### Crystals that contain cadmium: search for a crystal with the required formation energy

Among 13 crystals that contain cadmium, a crystal with a formation energy of -1.493 eV/atom (tolerance 0.050 eV/atom) was sought. Each candidate was calculated in turn with SevenNet-l3i5 in SevenNet 0.13.0. The table below records the volume per atom of each candidate, as obtained in earlier calculations.

| candidate | structure | volume per atom (Å³) |
|---|---|---|
| MgZnCdSe3 | P3m1 | 26.8 |
| Ga3InCd2O8 | R-3m | 12.5 |
| Cd4Te3S | Pmm2 | 33.6 |
| Cd4Hg2TeSe5 | P3m1 | 31.3 |
| Zn5CdO6 | P-4m2 | 13.1 |
| BaNa4SrCd2Sb4 | Pm | 31.0 |
| Mg2Zn4CdSnO8 | P1 | 13.6 |
| BeCdTeSe | Amm2 | 23.3 |
| Cd3TeSeS | Cm | 30.6 |
| Ga2Cd4O7 | P6_3/mmc | 14.3 |
| Ga2CdSiO6 | P-6m2 | 12.4 |
| CdGe2Te3 | P-3m1 | 27.6 |
| Ga2CdO4 | Cc | 14.0 |

Previous results for crystals that contain cadmium had shown that a larger volume per atom was mostly accompanied by a higher formation energy, and the next pick was based on this.

1. The first candidate was BeCdTeSe, with a formation energy of -0.234 eV/atom.
2. Since the value exceeded the target, Ga2CdSiO6 was chosen for its smaller volume per atom of 12.4 Å³. The result was -1.483 eV/atom.

The requirement was met, and no further crystals were examined.